## TaRuSb (half-Heusler): setting the transverse speed of sound by varying the share of Ta replaced by Nb

The question is at which share of Ta replaced by Nb the transverse speed of sound of TaRuSb (half-Heusler) reaches 2.264 km/s, within 0.020 km/s. This is answered by calculations with PET-OMAD-S in UPET. It should be kept in mind that calculations are possible at 0, 25, 50, 75 and 100 % and at no other settings.

The initial run was done at 75 % and yields 2.491 km/s. Too high a value is obtained. To find the direction, a further run was made at 100 %, with a result of 2.587 km/s.

A linear estimate from the last two runs puts the target at about 16 %. The closest setting available, 25 %, was used and gives 2.314 km/s. The linear estimate based on the last two points is about 11 %. Since 0 % is the nearest setting that can be used, it was run next and yields 2.231 km/s. Neither 0 % nor 25 % gives a result within tolerance, although the target of 2.264 km/s lies between them and no setting exists in between. The nearer of the two is 0 %, at 2.231 km/s. Interpolating linearly, the target would be reached at about 10 %.